**Locating the share of W replaced by Mo at which WO3 (P2_1/c) attains a target lattice parameter b**

Calculations with PBEsol, performed in SIESTA, are used to determine the share of W replaced by Mo at which the lattice parameter b of WO3 (P2_1/c) equals 5.1250 Å to within 0.0040 Å. Within this study, a crystal can be evaluated at 0, 50, 75 and 100 % only.

At 0 %, the initial calculation yields 5.1938 Å.
The first run used the extreme setting, and the value it gave is too high. Only settings on one side of the range remain, so 75 % is tried next. It gives 5.1251 Å.
This value satisfies the tolerance, and the search therefore ends.